This search determines the biaxial strain in the (001) plane that brings the minimum direct gap of GeSnO4 (P2_1/c) to 3.124 eV, within 0.010 eV. Calculations use GLLB-SC and are performed in GPAW 26.7.0. Structures used in these calculations had been relaxed with PBEsol. Runs are available only at the following settings: -1, -0.5, 0, +0.5 and +1 %.

The initial calculation at 0 % yields 2.994 eV. The value is too low, and the direction of change is not yet known. A second run at +1 % gives 2.873 eV.

A straight line through the last two runs reaches the target at about -1.07 %. The nearest available setting is -1 %, which gives 3.119 eV. The tolerance is met. No further runs are made.